Calculations with PBEsol in Quantum ESPRESSO 7.5 are used to find out which share of Se replaced by S brings the refractive index of BeSe (zinc blende) to 2.41, to within 0.01. It should be kept in mind that runs are possible only at 0, 25, 50, 75 and 100 %.

The first run, at 75 %, gives 2.36.

The value is below the target. Since a single run does not show the direction, a second run at 50 % is needed, and it gives 2.40.

The result is within the tolerance, so the search is complete after two runs.